Using the unnamed code with PBE, the volume per atom is calculated for candidates from 10 crystals that contain magnesium, one at a time, until one reaches 13.696 Å³ within 0.600 Å³.

The mean atomic mass is already known for every candidate and is listed below.

| candidate | structure | mean atomic mass (u) |
|---|---|---|
| MgZnS | P4/nmm | 40.58 |
| Mg3Te2O | P4mm | 57.35 |
| Mg5Te | R32 | 41.52 |
| MgI2 | P4/mmm | 92.70 |
| Mg2Si3N3 | R-3m | 21.86 |
| Mg2ZrH6 | Fm-3m | 16.21 |
| Mg3CdSe4 | Pmn2_1 | 62.65 |
| Mg2CdSe3 | I4/mmm | 66.32 |
| Mg7Se | P-3m1 | 31.14 |
| Mg2B3 | P4_2/mcm | 16.21 |

Earlier results for crystals that contain magnesium show that those with a higher mean atomic mass mostly have a larger volume per atom, and this guides the choice of candidates.

A first calculation, for MgI2, returns 42.795 Å³. With the value above the target, a candidate with a lower mean atomic mass is needed, and Mg2ZrH6 (16.21 u) gives 11.012 Å³. Drawing a straight line through the two latest results gives a mean atomic mass of about 22.67 u. Mg2Si3N3, with 21.86 u, is the nearest of those remaining and gives 13.559 Å³. This crystal is therefore the one being looked for.